This section follows a search through 12 crystals that contain cadmium for a formation energy of -0.37 eV/atom, with a tolerance of 0.03 eV/atom, where each candidate was calculated in turn with LDA in VASP 6.6.1. Known values of the mean atomic mass for all candidates are collected in the following table.

\begin{tabular}{lrr}
\hline
candidate & structure & mean atomic mass (u) \\
\hline
Zn5CdSe3S3 & Cm & 64.4 \\
Cd2SbBr & P3m1 & 106.6 \\
Zn2Cd2TeSe3 & R3m & 90.0 \\
ZnCd3Se2S2 & Cmm2 & 78.1 \\
Cd4Te2SeS & C2/m & 102.0 \\
MgZn2CdO4 & Pm & 41.4 \\
Be5CdTe3S3 & P3m1 & 53.0 \\
CdS & wurtzite & 72.2 \\
CdHgC2N4 & R-3m & 49.1 \\
Zn2Cd4Te4SeS & C2 & 100.2 \\
Zn5CdS5O & P3m1 & 51.3 \\
MgZnCd4Se6 & Pm & 84.4 \\
\hline
\end{tabular}

Earlier results for crystals that contain cadmium show that those with a higher mean atomic mass mostly have a higher formation energy, and this guided the choice of candidates. The search begins with CdS, which gives a formation energy of -0.68 eV/atom. As the result falls short of the target, MgZnCd4Se6, with a higher mean atomic mass of 84.4 u, is calculated next and gives -0.67 eV/atom. The value is too low, which points to a crystal with a higher mean atomic mass, and Zn2Cd4Te4SeS, whose mean atomic mass is 100.2 u, yields -0.43 eV/atom. A straight line through the last two results puts the target at a mean atomic mass of about 104.2 u. Of the candidates left, Cd4Te2SeS comes nearest, at 102.0 u, and it gives -0.36 eV/atom. This is the crystal that was sought, and the search ends here.